The strain normal to the plane of Zn2CdHgS4 (P3m1) depends on the biaxial strain in the (0001) plane. The setting at which it reaches -0.81 %, within 0.20 %, is located here by calculations with Stillinger-Weber in LAMMPS. Only the settings -2, -1, +1 and +2 % are accessible to calculation.

Starting at -1 %, one obtains 0.86 %.

The value obtained so far is too high. Since a crystal that is stretched in a plane usually gets thinner across it, the next run is made at +1 %, which gives -0.84 %.

The result is thus close enough to the target, and the search is complete after two runs.

Interpolated between the runs, the exact target of -0.81 % lies at approximately +0.96 %.